The search covers 12 crystals that contain strontium, looking for a mean nearest-neighbour distance of 2.2152 Å with a tolerance of 0.0300 Å. Each candidate is calculated separately with MS2 in VASP. The mean atomic mass of each candidate is already known and listed below.

```
candidate,mean atomic mass (u)
SrGa2Pd2 (I4/mmm),87.98
SrCl2 (fluorite),52.84
SrSb2O6 (P-31m),47.46
SrPd2Ge2 (I4/mmm),89.14
BaSr2Ru3O9 (Cmmm),50.65
SrPd2As2 (I4/mmm),90.06
Sr3PbO (Pm-3m),97.21
K2SrTa2O7 (I4/mmm),53.31
SrMg2N2 (P-3m1),32.85
Sr2ZrTiO6 (P4/mmm),41.03
SrCaHf2O6 (P4/mmm),58.07
SrRh2P2 (I4/mmm),71.08
```

Earlier results for crystals that contain strontium show that those with a higher mean atomic mass mostly have a larger mean nearest-neighbour distance, and this guides the choice of candidates. Calculation starts with BaSr2Ru3O9, whose mean nearest-neighbour distance comes out at 2.1322 Å. This is too low, so a crystal with a higher mean atomic mass is next: SrCaHf2O6, with 58.07 u. It gives 2.2052 Å. The target of 2.2152 Å is met by SrCaHf2O6, at 2.2052 Å, after two runs.